The question was which of 10 crystals of space group I4/mmm would reach a minimum direct gap of 1.50 eV, to within 0.09 eV. To answer it, the minimum direct gap was calculated for one candidate after another with PBEsol, using GPAW 26.7.0.

The table below lists the formation energy of each candidate, taken from earlier calculations.

| candidate | formation energy (eV/atom) |
|---|---|
| KCuO | -0.9635 |
| RbCuO | -0.9342 |
| Ca3SeO2 | -2.3798 |
| BaCu2Se2 | -0.8798 |
| Bi2SeO2 | -1.0246 |
| Lu2MgO4 | -3.0492 |
| MgSn2SeS2 | -0.7188 |
| HgPb2Cl6 | -0.8473 |
| NaCuO | -0.9604 |
| Cs2AlInBr4Cl2 | -1.5285 |

Earlier results showed a trend for crystals of space group I4/mmm: those with a higher formation energy mostly had a smaller minimum direct gap. This guided which candidate was tried.

1. The first calculation was for Cs2AlInBr4Cl2, and the result was 2.57 eV.
2. To bring the value down, a candidate with a higher formation energy was needed. The choice was MgSn2SeS2, at -0.7188 eV/atom, and its result was 0.28 eV.
3. A linear estimate from the last two results placed the target at a formation energy of about -1.1502 eV/atom. The nearest candidate left was Bi2SeO2 (-1.0246 eV/atom), which gave 1.45 eV.

The result was within the tolerance, so this crystal was the one looked for.